We want the mean nearest-neighbour distance of Al2Ru (Fddd) to equal 2.557 Å, within 0.001 Å. The setting we vary is the pressure. Each run is a PBEsol calculation in Quantum ESPRESSO 7.5. Only the following settings can be chosen for a run: 0, 2, 4 and 8 GPa.

We begin at 0 GPa. The first run gives 2.565 Å. The current value is too high. Here the physics helps, since pressure usually brings the atoms closer together. The next setting is therefore 2 GPa. It gives 2.557 Å. This value lies within the tolerance. The search ends after two runs.